For Al3GaIn2N6 (P3m1), the question was at which pressure its band gap would equal 1.157 eV, within 0.008 eV. It was answered with PBE calculations run in VASP 6.6.1. The calculations could be set up only at the following settings: 0, 2.5, 5 and 10 GPa.

The search began at 5 GPa, which gave 1.090 eV. The value was below the target. With only one run the direction was unknown, so a second run followed at 0 GPa, giving 1.005 eV. A straight line through the last two runs reached the target at about 8.9 GPa. The nearest available setting was 10 GPa, which gave 1.159 eV. The result matched the target of 1.157 eV within the tolerance, and no further runs were made.